We search 15 crystals that contain indium for a crystal with a Debye temperature of 540.62 K, accepting deviations up to 7.00 K. Each candidate is calculated separately with PET-OMat-S+D3(BJ) in UPET.

The following table lists the mean atomic mass of each candidate, which is already known.

```
candidate    structure  mean atomic mass (u)
GaIn2Sb3          P3m1                 110.8
Ga3InSb4         P-43m                 101.4
AlGa2In3Sb6       P3m1                 103.5
In3AsP2           Pmm2                  80.2
Ga2InP3           P3m1                  57.9
Ga4InAs5           I-4                  76.8
In5As3P2            C2                  86.1
AlGa3In2N6        P31m                  45.8
InSb          wurtzite                 118.3
GaIn3S6             P1                  60.7
GaIn5As5P         P3m1                  87.5
AlInSbAs            Pm                  84.6
InAgBr4         P2_1/c                  90.4
AlIn3Sb3P          R3m                  96.0
CsInP2S6          Imm2                  50.2
```

In earlier results for crystals that contain indium, those with a higher mean atomic mass have mostly shown a lower Debye temperature, and the selection of candidates relies on this.

As the first candidate we take GaIn3S6. Its Debye temperature comes out at 236.66 K.

Since the result lies below the target, we turn to a crystal with a lower mean atomic mass, namely AlGa3In2N6 at 45.8 u. It gives 540.81 K.

With this value inside the tolerance, the crystal sought has been found, and the search ends after two runs.